Which of the 14 crystals with the Heusler structure reaches a shear modulus of 30.26 GPa, within 4.00 GPa? To answer this, MACE-MPA-0 calculations in MACE are run for one candidate at a time.

Each candidate's mean nearest-neighbour distance, known from earlier calculations, appears in the following table.

```
candidate  mean nearest-neighbour distance (Å)
YZn2Cu                                  2.8415
TiCo2Sn                                 2.6225
Al2CoRu                                 2.5400
Li2LaIn                                 3.0649
Ca2LiTl                                 3.3480
Ni2CuSn                                 2.5872
Ni2AuSn                                 2.6775
Ni2AuPb                                 2.7351
VMn2Si                                  2.4611
TaAl2Ni                                 2.6431
MnInNi2                                 2.6314
TiAlRu2                                 2.6454
MnNi2Sn                                 2.6269
V2FeMo                                  2.5818
```

Guiding the choice is a trend seen in earlier results for crystals with the Heusler structure, where a larger mean nearest-neighbour distance mostly goes with a lower shear modulus.

The search opens with TiCo2Sn, which gives 51.07 GPa. Too high. Next comes Ni2AuPb, whose mean nearest-neighbour distance is larger, at 2.7351 Å, and its result is 16.67 GPa. Drawing a straight line through the two latest results gives a mean nearest-neighbour distance of about 2.6906 Å. Among the remaining crystals, Ni2AuSn (2.6775 Å) is nearest, with a result of 28.76 GPa. Here the search stops, since this crystal meets the target within the tolerance.